Which of 13 crystals with the cubic perovskite structure has a lattice parameter a of 5.411 Å, within 0.050 Å? The lattice parameter a is calculated for one candidate at a time, with PBE in VASP 6.6.1. Known beforehand is the mean atomic mass of each candidate:

| candidate | mean atomic mass (u) |
|---|---|
| KAlAs3 | 58.17 |
| ScSbTe3 | 109.90 |
| CdIrS3 | 80.16 |
| MgSiSe3 | 57.86 |
| NaYbF3 | 50.61 |
| TmZnS3 | 66.10 |
| NbNiTe3 | 106.88 |
| CsPbBr3 | 115.96 |
| PtHBr3 | 87.16 |
| CsPbCl3 | 89.29 |
| ScTiTe3 | 95.12 |
| ScBSb3 | 84.21 |
| CsPbF3 | 79.42 |

Earlier results for crystals with the cubic perovskite structure show a trend. Those with a higher mean atomic mass mostly have a larger lattice parameter a. This guides the choice.

The search begins with CdIrS3. It gives 4.716 Å.

The value is below the target. Next is ScSbTe3, with a higher mean atomic mass of 109.90 u. It gives 5.681 Å.

Draw a straight line through the last two results. It reaches the target near a mean atomic mass of 101.58 u. The closest remaining candidate is NbNiTe3 (106.88 u), which gives 5.387 Å.

Close enough. This is the crystal with a result near 5.411 Å, and no more candidates are needed.